A volume per atom of 13.70 Å³, within 0.01 Å³, is targeted for BaSrZrTiO6 (F-43m) by varying the strain along [001] under uniaxial stress. All runs were made in LAMMPS 22 Jul 2025 with rigid-ion Morse. The available settings are limited to 0, +1.5, +3 and +4.5 %.

The first run, at 0 %, gives 13.44 Å³. The value so far is too low. Since stretching a crystal usually gives it more volume, the next run uses +1.5 %, which gives 13.52 Å³.

A linear estimate from the last two runs puts the target at about +4.9 %. The closest setting available, +4.5 %, was used and gives 13.70 Å³. The target of 13.70 Å³ is thus met within tolerance, and the search stops here.